**Finding the biaxial strain in the (100) plane that gives Al3Ga2As3P2 (Imm2) a chosen minimum direct gap**

We seek the biaxial strain in the (100) plane at which Al3Ga2As3P2 (Imm2) has a minimum direct gap of 1.375 eV, to within 0.001 eV. The answer comes from PBE calculations run in CP2K. Runs can be carried out at -3, -2, -1 and 0 %, and at no other setting.

Starting at 0 %, the calculation returns 1.378 eV. The opening run, at an outermost setting, returned a value above the target. All remaining candidates lie on one side of it. The search continues with -1 %, which gives 1.375 eV. This lies within the tolerance of the target, and the search ends.